**Screening crystals that contain molybdenum for a target minimum direct gap**

Calculations with G0W0@PBE in VASP, done for one candidate at a time, are used to find which of 10 crystals that contain molybdenum has a minimum direct gap of 1.41 eV, within 0.02 eV. The crystal structures were relaxed with rev-vdW-DF2 before these calculations.

The following table lists the known mean atomic mass of every candidate.

| candidate | structure | mean atomic mass (u) |
|---|---|---|
| WMoTe2Se2 | P3m1 | 115 |
| MoO3 | P2_1/m | 36 |
| WMoTe4 | P-6m2 | 132 |
| Mo2SeS3 | P3m1 | 61 |
| WMoSe4 | Pmma | 99 |
| WMo3Se8 | Pmm2 | 92 |
| Mo2Te3S | P3m1 | 101 |
| WMo3Te5S3 | Pm | 100 |
| MoTeSe | P6_3mc | 101 |
| WMoSe4 | Cc | 99 |

For crystals that contain molybdenum, earlier results point to a trend: a higher mean atomic mass mostly comes with a smaller minimum direct gap. The choice of candidates follows it.

The search begins with WMo3Te5S3, which gives 1.32 eV.

This is too low, so a crystal with a lower mean atomic mass comes next: WMoSe4 (Pmma), whose mean atomic mass is 99 u. It gives 1.42 eV.

That is close enough to 1.41 eV, so the search stops after two runs.